For Ti2Pt2SiGe (R3m), the question is which biaxial strain in the (0001) plane gives a volume per atom of 17.85 Å³ within 0.02 Å³. Each run is a MACE-MPA-0 calculation in MACE 0.3.16. The answer is limited to the computed settings, which are -0.8, 0, +0.8 and +1.6 %.

The first run, at 0 %, gives 17.54 Å³. So far the value is too low. It is known that stretching a crystal usually gives it more volume. Accordingly +0.8 % is tried next and yields 17.69 Å³. By linear estimate from the last two runs, the target lies near +1.65 %. The run at +1.6 %, the closest setting available, gives 17.84 Å³. This is within the tolerance of the target, and the search ends after three runs.